Which of 9 crystals of space group R-3 reaches a minimum direct gap of 1.7 eV, within 0.1 eV? PBE calculations in Quantum ESPRESSO 7.5 test one candidate at a time.

Earlier calculations give the formation energy of each candidate:

```
candidate      formation energy (eV/atom)
Ba6Na2BiSbO12                      -2.157
La2ZnNiO6                          -2.240
CdHgC2S6                            0.136
BaSnB2O6                           -2.373
SrSnB2O6                           -2.387
MoSnH2O6                           -1.249
CaSnB2O6                           -2.390
CaLi3MnAs3                         -0.591
ZnSnCl6                            -0.928
```

Among crystals of space group R-3, those whose formation energy is higher have mostly shown a smaller minimum direct gap in earlier results. The search uses this as a guide.

The first candidate, BaSnB2O6, gives 3.9 eV.

The result is too high. Next comes ZnSnCl6, whose formation energy is higher (-0.928 eV/atom). It gives 1.7 eV.

With this result the search has found its crystal, after two runs.